At which isotropic strain does the volume per atom of Be2Si (Fm-3m) reach 14.3 Å³, within 0.1 Å³? PBE calculations in the unnamed code answer this. Only -1.5, 0, +0.51 and +5.3 % are available as settings for the runs.

We begin with 0 %. The result is 12.3 Å³.

We know that a stretched lattice has more volume per atom. With the current value too low, this points to +0.51 %, which yields 12.5 Å³.

The linear estimate from the last two runs points to about +5.10 %. We run at +5.3 %, the closest available setting, and obtain 14.3 Å³.

With this run the target 14.3 Å³ is met within the tolerance. The search is complete after three runs.